This memo reports a search for the share of Si replaced by Ge at which PtSi (Pnma) has a lattice parameter b of 3.705 Å, to within 0.006 Å. All runs use PBE in CP2K. Runs are available only at 0, 25, 50, 75 and 100 %.

Run 1 was made at 25 % and gave 3.664 Å.

The result falls short of the target, and a single run cannot tell which way to move. At 0 %, the second run gives 3.641 Å.

Drawing a straight line through the last two results puts the target near 70 %. At 75 %, the nearest setting available, the result is 3.723 Å.

A straight line through the last two runs reaches the target at about 59 %. The nearest available setting is 50 %, which gives 3.706 Å.

Since this is within tolerance, the search ends after four runs.